Calculations with r2SCAN in VASP were used to locate the pressure at which the lattice parameter a of CuBiTe2 (R-3m) came to 4.20 Å, within 0.01 Å. Only the settings 0, 1.5, 3 and 6 GPa were available for the calculations.

The search began at 0 GPa, which gave 4.25 Å. Because pressure usually shortens the lattice parameters and the last result was too high, the search proceeded to 1.5 GPa. This run gave 4.20 Å. This value fell within the tolerance, so the search was concluded after two runs.